Tuning the volume per atom of W3Mo2 (C2/m) by biaxial strain in the (010) plane

This page records a search for the biaxial strain in the (010) plane that brings the volume per atom of W3Mo2 (C2/m) to 15.681 Å³ (tolerance 0.040 Å³), using PBE as implemented in VASP. Calculations are available only at -2, -1, 0, +1 and +2 %.

The value obtained at 0 %, the starting point, is 16.029 Å³.

The result up to this point is too high. Given that stretching a crystal usually gives it more volume, the setting -1 % is taken next, and it gives 15.851 Å³.

Fitting a straight line to the two most recent points suggests about -2.0 %. The closest setting that can be used is -2 %, where the result is 15.667 Å³.

The tolerance is satisfied with this run, which concludes the search after three runs.